Adjusting pressure to reach a chosen lattice parameter c in Sr2ZrSnO6 (Amm2)

This search varies the pressure for Sr2ZrSnO6 (Amm2). The target lattice parameter c is 5.8099 Å, within 0.0040 Å. Each run is a calculation with rigid-ion Morse in LAMMPS. The available settings are 0, 2, 4 and 8 GPa. No other setting can be run.

First run at 0 GPa. Result: 5.8321 Å.

Result so far: too high. From physics, pressure usually shortens the lattice parameters. The search therefore continues with 2 GPa, which gives 5.8097 Å.

The result is close enough to the target. No further run is needed.

Interpolating between runs, the setting for exactly 5.8099 Å is about 1.98 GPa.